The pressure that gives HfGeO3 (Amm2) a chosen volume per atom

Runs with PBE in GPAW 26.7.0 determine the pressure at which HfGeO3 (Amm2) has a volume per atom of 14.27 Å³, within 0.04 Å³. Runs are possible at 0, 3, 6 and 9 GPa only.

A first run at 6 GPa returns 13.67 Å³. The current value is too low. It is known that pressure lowers the volume per atom. This points the search to 3 GPa, and the run there gives 13.97 Å³. By a linear estimate from the last two runs, the target lies at about 0.0 GPa. At the nearest setting, 0 GPa, the result is 14.29 Å³. This result is close enough to 14.27 Å³, and the search ends after three runs.